We search for the share of Sn replaced by Ge that brings the bulk modulus of SiSn (zinc blende) to 73 GPa within 1 GPa, using PBEsol in VASP 6.6.1. Runs are available at 0, 25, 50, 75 and 100 % and at no other setting.

We start at 0 % and obtain 62 GPa.

With the first run at an end setting already too low, the search continues in the one direction left open. It tries 50 % and obtains 70 GPa.

Drawing a straight line through the last two results places the target near 69 %. We take 75 %, the nearest setting we can use, and obtain 75 GPa.

Between 50 % and 75 %, two adjacent settings, the result passes through 73 GPa. Neither setting comes within the tolerance, and the search ends here. 75 % lies closest with 75 GPa. A straight line through both results meets the target at about 65 %.